For CrMoCN (P-6m2), we look for the pressure that gives a lattice parameter c of 10.821 Å within 0.003 Å. The lattice parameter c is calculated with PBEsol, using the unnamed plane-wave code. Runs can be done at 0, 2, 4 and 8 GPa, and at no other setting.

We start at 8 GPa. The result is 10.781 Å.

At this point the result is too low. It is known that pressure usually shortens the lattice parameters. Applying this, the next setting is 2 GPa, and the run gives 10.822 Å.

No further runs are needed, because this value is within the tolerance. In total, the search took two runs.

Exactly 10.821 Å would lie at about 2.15 GPa, by interpolation between the runs.